This search concerns CoNiRu2Si8 (R3m): which pressure gives a density of 5.66 g/cm³, within 0.02 g/cm³? Each run is a MACE-MPA-0 calculation in MACE. Only the settings 0, 4, 8 and 12 GPa are available, so the search is limited to these values.

First setting: 0 GPa. Result: 5.32 g/cm³. Because pressure raises the density and the current value is too low, the next setting to try is 4 GPa. This yields 5.44 g/cm³. A straight line through the last two runs reaches the target at about 11.3 GPa. The nearest available setting is 12 GPa, which gives 5.66 g/cm³. The value lies within the tolerance of the target, so no further runs are needed.

The runs described above are summarized below in the order they were performed.

| pressure (GPa) | density (g/cm³) |
|---|---|
| 0 | 5.32 |
| 4 | 5.44 |
| 12 | 5.66 |